### Search among crystals that contain selenium for a specified band gap

The aim of this search is to identify, among 13 crystals that contain selenium, one whose band gap equals 0.5 eV to within 0.1 eV. Each candidate was calculated individually with FLEUR at the WC level. Prior to these calculations, the geometries were optimised with PBEsol. The candidates and their known mean atomic mass are as follows.

| candidate | mean atomic mass (u) |
|---|---|
| ZnCd3Se4 (P3m1) | 89.81 |
| WSe3 (ReO3 type) | 105.19 |
| ZnBe3Cd2Te3Se3 (P31m) | 78.08 |
| In2SeS (Pmn2_1) | 85.17 |
| MnSe (NiAs type) | 66.95 |
| Ca6SeSO4 (P-3m1) | 34.62 |
| Bi4Te2Se (R-3m) | 167.16 |
| BeCdTeSe (P3m1) | 82.00 |
| HgCdSe2 (Pmn2_1) | 117.74 |
| Mg3TeSe2 (Cmc2_1) | 59.74 |
| Pb2SeS (C2/m) | 131.36 |
| AgBiSe2 (P4/mmm) | 118.70 |
| ZnHgSe2 (P-4m2) | 105.98 |

Previous results for crystals that contain selenium show a general tendency for the band gap to be smaller when the mean atomic mass is higher, and candidates were chosen with this in mind.

The first calculation, for WSe3, yields a band gap of 0.0 eV. Since the result is too low, a candidate with a lower mean atomic mass was selected, namely BeCdTeSe (82.00 u), which gives 1.2 eV. A linear estimate from the two most recent results places the target near a mean atomic mass of 95.53 u. The nearest remaining candidate is ZnCd3Se4, with 89.81 u, which yields 0.5 eV. The search thus ends with this crystal, whose value agrees with the target of 0.5 eV within the tolerance.